### Selecting from crystals of space group R-3 by volume per atom

Target: a volume per atom of 16.272 Å³, tolerance 0.200 Å³, among 9 crystals of space group R-3. The calculations use PBEsol in VASP and treat one candidate at a time.

Already known for each candidate is the mean atomic mass, listed here:

```
candidate	mean atomic mass (u)
LiPtF6	39.50
Ni3PtAs8	80.88
LiNbF3	31.37
La2CdSiO6	51.43
Na2MoSnO6	35.66
LiTaF3	48.98
Mo6PbS8	69.29
ScAlIn2O6	39.76
LiVF3	22.98
```

Earlier results on crystals of space group R-3 guide the selection. Where the mean atomic mass is higher, the volume per atom is mostly larger as well.

For LiTaF3, the first candidate, the calculation gives 10.552 Å³.

The result falls short of the target. We move to a higher mean atomic mass and pick Ni3PtAs8 (80.88 u), which gives 16.139 Å³.

The value falls within the tolerance, which makes this the crystal the search looks for.